The question here is which of 11 crystals of space group Imm2 that contain nitrogen has a formation energy of -0.3137 eV/atom, within 0.0600 eV/atom. The formation energy is calculated with PBEsol in Quantum ESPRESSO 7.5, one candidate at a time.

The following table gives the volume per atom of the candidates, as found in earlier calculations.

```
candidate    volume per atom (Å³)
Sc3AlInN5                   10.91
In7As3P3N                   24.76
Zr8Te3SeN8                  15.98
In7P6N                      23.66
Ga5P4N                      18.06
BaSi6N8                     12.00
Ta3WN4                      10.47
V4Ni4N                      11.01
SrSi6N8                     11.77
Zr2HfTiNbN5                 10.99
AlGaInN3                    12.28
```

In earlier results for crystals of space group Imm2 that contain nitrogen, the volume per atom and the formation energy mostly rise together, those with a larger volume per atom having a higher formation energy. We follow this trend in choosing.

A first calculation for BaSi6N8 yields a formation energy of -1.2796 eV/atom. Since the result is too low, we move to Ga5P4N, whose volume per atom of 18.06 Å³ is larger. Its result is -0.3486 eV/atom. The result agrees with -0.3137 eV/atom within the tolerance, so this is the crystal that was sought.